**Screening crystals that contain gallium for a target longitudinal speed of sound**

Which of 15 crystals that contain gallium has a longitudinal speed of sound of 3.1 km/s, within 0.1 km/s? The longitudinal speed of sound is calculated with r2SCAN in the unnamed code, one candidate at a time.

Earlier calculations provide the mean nearest-neighbour distance of every candidate, listed below.

| candidate | structure | mean nearest-neighbour distance (Å) |
|---|---|---|
| GaInAsN | I2_12_12_1 | 2.18 |
| Ga3InAs2P2 | Pm | 2.40 |
| Mg2GaAgSe4 | I-42m | 2.49 |
| Sc2AlGaN4 | Cm | 2.11 |
| ZnGa2O4 | spinel | 1.98 |
| Ga2MoO6 | P4_2/mnm | 1.92 |
| YScGa2O6 | R3 | 2.01 |
| LaGa3Rh | I4mm | 2.62 |
| GaIn5N6 | Pmm2 | 2.09 |
| MnGaInTe4 | I-4 | 2.68 |
| ScGaSiGeO7 | P1 | 1.74 |
| Ga3InAs4 | P3m1 | 2.48 |
| GaCo | CsCl type | 2.46 |
| GaRh5P | P4/mmm | 2.46 |
| AlGa2Sb3 | I-4m2 | 2.66 |

Among crystals that contain gallium, those with a larger mean nearest-neighbour distance have mostly had a lower longitudinal speed of sound in earlier results, and the choice of candidates follows this. The search starts with GaIn5N6, whose longitudinal speed of sound comes out as 5.8 km/s. To bring the value down, AlGa2Sb3 with a larger mean nearest-neighbour distance (2.66 Å) is calculated next: 4.4 km/s. Since the value is too high, the search moves to a larger mean nearest-neighbour distance: MnGaInTe4 (2.68 Å), giving 3.1 km/s. This crystal meets the target 3.1 km/s within the tolerance and ends the search after three runs.